We want to find the strain along [100] under uniaxial stress at which ScInCu2O4 (P2/m) has a minimum direct gap of 1.32 eV, give or take 0.01 eV. To find it, we run PBEsol calculations in VASP. The available settings are limited to -4.5, -3, -1.5 and 0 %.

The first run, at 0 %, gives 1.42 eV.

The value from the first run, made at one end of the range of settings, is too high. The remaining candidates all lie on one side of it. Taking -3 % next, we get 1.36 eV.

A straight line through the last two runs reaches the target at about -5.0 %. The nearest setting available is -4.5 %, which gives 1.32 eV.

That is within the tolerance, so the search ends here.